We look for the biaxial strain in the (001) plane at which the mean nearest-neighbour distance of SnSiO4 (Pc) reaches 1.7525 Å, within 0.0004 Å, using PBEsol in SIESTA. Runs can only be done at -2, -1, 0, +1 and +2 %.

A first run at 0 % returns 1.7541 Å. So far the result is too high. Given that stretching a crystal usually moves its atoms apart, -2 % is the natural next step, and it gives 1.7503 Å.

A straight line through the last two runs reaches the target at about -0.8 %. The nearest available setting is -1 %, which gives 1.7522 Å. That is close enough to the target of 1.7525 Å, and the search stops here.